Finding a target minimum direct gap among crystals that contain gallium

Using SCAN in GPAW, we calculate the minimum direct gap of candidates from a set of 10 crystals that contain gallium, one at a time, until one lies within 0.10 eV of 1.80 eV. The geometries come from an earlier relaxation with PBEsol. The following table gives the known mean atomic mass for each candidate.

```
candidate  structure  mean atomic mass (u)
GaAl3N4        P-43m                 25.84
AlGaB2P4       P-42m                 30.28
ScGaO3           R3c                 32.54
GaInO3           R3c                 46.51
AlGa5P6           Cm                 46.79
GaCuSe2        I-42d                 72.80
ScGaN2          R-3m                 35.67
Al2GaAs3        P3m1                 58.08
GaAlSb2          R3m                 85.06
YGa2InO6          R3                 43.92
```

For crystals that contain gallium, earlier results suggest that the mean atomic mass and the minimum direct gap move in opposite directions: a higher mean atomic mass mostly means a smaller minimum direct gap. The choice of candidate follows this rule.

The first candidate is GaInO3, and its minimum direct gap comes out as 2.33 eV. We are above the target. The next crystal, Al2GaAs3, has a higher mean atomic mass (58.08 u) and gives 1.43 eV. A linear estimate from the last two results points to a mean atomic mass of roughly 53.32 u. The closest candidate left is AlGa5P6, at 46.79 u, which gives 1.84 eV. Its value is close enough to 1.80 eV, which makes it the crystal we wanted. The search took three runs.